Out of 13 point defects in crystals that contain gallium, we want the one with a change in volume per atom of 3.37 %, within 0.10 %. Candidates are calculated in turn with PBE+D3(BJ), using GPAW.

The table shows the distance to the site's neighbours of every candidate, taken from earlier calculations.

<table>
<tr><th>candidate</th><th>crystal structure</th><th>defect</th><th>mean distance to neighbours (Å)</th></tr>
<tr><td>GaTlTeSe</td><td>P-6m2</td><td>Cd-doped, cell of 32 atoms</td><td>2.725</td></tr>
<tr><td>GaIn3Se4</td><td>P3m1</td><td>Sn-doped, cell of 32 atoms</td><td>2.754</td></tr>
<tr><td>Ga8Te4Se3S</td><td>P3m1</td><td>3.12% Zn</td><td>2.561</td></tr>
<tr><td>Ga6In2TeSe7</td><td>P3m1</td><td>16.7% Sn</td><td>2.847</td></tr>
<tr><td>Ga3InSe3S</td><td>P3m1</td><td>8.33% Cl</td><td>2.607</td></tr>
<tr><td>GaInS2</td><td>R3m</td><td>Zn-doped, cell of 28 atoms</td><td>2.433</td></tr>
<tr><td>Ga3InSe2S2</td><td>P3m1</td><td>Cd-doped, cell of 32 atoms</td><td>2.532</td></tr>
<tr><td>Ga3Te2Se</td><td>Cm</td><td>8.33% As</td><td>2.463</td></tr>
<tr><td>GaInSeS</td><td>P3m1</td><td>Cl-doped, cell of 32 atoms</td><td>2.723</td></tr>
<tr><td>Ga8As7P</td><td>Pm</td><td>12.5% Ge</td><td>2.499</td></tr>
<tr><td>GaIn3TeSe3</td><td>P3m1</td><td>Sb-doped, cell of 32 atoms</td><td>2.605</td></tr>
<tr><td>GaSbTe3</td><td>R3m</td><td>25% Pb</td><td>3.087</td></tr>
<tr><td>Ga3InTeSe3</td><td>P3m1</td><td>Pb-doped, cell of 32 atoms</td><td>2.879</td></tr>
</table>

Earlier results for point defects in crystals that contain gallium show that those with a larger distance to the site's neighbours mostly have a larger change in volume per atom. We use this to choose the next candidate.

We start with Sb-doped GaIn3TeSe3: −0.49 %. Too low, which points to a larger distance to the site's neighbours. GaSbTe3 with 25% Pb, at 3.087 Å, gives 3.30 %. The search stops with this crystal, since it is the one we were looking for.